The question here is at which biaxial strain in the (001) plane the effective electron mass of Ba2HfTiO6 (Pmm2) reaches 1.503 mₑ, within 0.007 mₑ. We answer it with PBE calculations in CP2K. Structural relaxation was done in a separate step with PBEsol, ahead of these calculations. Runs can be done at -1, -0.5, 0, +0.5 and +1 %, but not at any setting in between or beyond.

A first calculation at -0.5 % yields 1.611 mₑ. Since the result is too high and the direction is not yet known, we make a second run at +0.5 %. The result is 1.527 mₑ. Drawing a straight line through the last two points puts the target near +0.79 %, so we run at +1 %, the closest setting available, and get 1.490 mₑ. The target of 1.503 mₑ sits between the results of two neighbouring settings, +0.5 % and +1 %, but neither result is close enough. +1 % is the nearer of the two, with 1.490 mₑ. Joining the two results with a straight line gives an estimate of about +0.82 %.

The runs discussed so far are summarised below in the order they were done.

| strain (%) | electron mass (mₑ) |
|---|---|
| -0.5 | 1.611 |
| 0.5 | 1.527 |
| 1 | 1.490 |